Target: a mean nearest-neighbour distance of 2.5877 Å for SnS2 (single layer), within 0.0020 Å. Setting varied: biaxial strain in its plane. Method: PBEsol in Quantum ESPRESSO 7.5. For this question, the choice is limited to 0, +1.5, +3 and +4.5 %, since those are the only settings at which runs are possible.

A first calculation at +3 % returns 2.6023 Å. The current value is too high, and stretching a crystal usually moves its atoms apart. This points to 0 % as the next setting. The run gives 2.5726 Å.

From a linear estimate through the last two points, the target should be reached at roughly +1.5 %. Running at the nearest setting, +1.5 %, gives 2.5873 Å. This is acceptably close to the target of 2.5877 Å, so the search is complete.